We search for the shear strain between [001] and [100] that brings the band gap of Ba2CaTi3O9 (Cmmm) to 1.76 eV ± 0.01 eV, using PBEsol in the unnamed plane-wave code. Calculations are available only at 0, +1.2, +2.4 and +3.6 %.

The search begins at 0 %, with a result of 1.81 eV.

Too high a value from the first run, made at the outermost setting, leaves one side to search. Running +2.4 % next yields 1.77 eV. This is within the tolerance, so the search ends after two runs.